## Search over share of Ni replaced by Fe for a target lattice parameter a of CoNi (WC type)

Task: find the share of Ni replaced by Fe at which CoNi (WC type) has a lattice parameter a of 2.4768 Å ± 0.0030 Å, using SevenNet-l3i5 in SevenNet 0.13.0. The available settings are 0, 25, 50 and 75 %, and no others.

The first run, at 50 %, gives 2.5162 Å. That is too high, and one run does not show which way to go, so a second run follows at 25 %: 2.4926 Å. The linear estimate from the last two runs is about 8 %, so the next run is at 0 %, the closest available setting: 2.4753 Å. That meets the target 2.4768 Å within the tolerance. Search complete after three runs.